We are given 13 point defects in crystals that contain aluminium and need one with a substitution energy of 7.35 eV, to within 0.30 eV. Candidates are calculated one by one using r2SCAN+rVV10 in the unnamed plane-wave code. The distance to the site's neighbours of each candidate is known from earlier calculations and is listed in the table below.

```
candidate    crystal structure                      defect  mean distance to neighbours (Å)
MnAl12                    Im-3  Re-doped, cell of 52 atoms                            2.689
Al2Ga4PN5                 P3m1  Zn-doped, cell of 48 atoms                            2.044
MgAl2O4                   Cmcm  Ni-doped, cell of 70 atoms                            1.957
Mg2AlAgTe4               I-42m  Zn-doped, cell of 40 atoms                            2.632
LaAlO3                    R-3c  As-doped, cell of 40 atoms                            2.065
Mn3Al10               P6_3/mmc  Re-doped, cell of 26 atoms                            2.651
Al8CoCuRu2              P4/mmm  Fe-doped, cell of 48 atoms                            2.477
Mn2Al                   I4/mmm  Co-doped, cell of 27 atoms                            2.422
MnAl2FeRh4              P4/mmm  Co-doped, cell of 32 atoms                            2.584
AlAgO2                  Pna2_1  Cd-doped, cell of 32 atoms                            2.148
Al3NiCuPt                  R3m  Ge-doped, cell of 24 atoms                            2.738
Al4Ga2Sb5As               P3m1  Si-doped, cell of 48 atoms                            2.624
Al2In3N5                   R3m  Pb-doped, cell of 40 atoms                            2.231
```

Since earlier results for point defects in crystals that contain aluminium show that a larger distance to the site's neighbours mostly comes with a lower substitution energy, the distance to the site's neighbours serves as a guide.

The first candidate is Si-doped Al4Ga2Sb5As, whose substitution energy comes out as 1.65 eV. As the value falls short of the target, the next candidate should have a smaller distance to the site's neighbours. This is As-doped LaAlO3, at 2.065 Å, which gives 8.15 eV. By a straight line through the two latest results, the target lies near a distance to the site's neighbours of 2.134 Å. Trying Cd-doped AlAgO2 (2.148 Å) gives 7.29 eV. That result matches the target of 7.35 eV, and the search stops after three runs.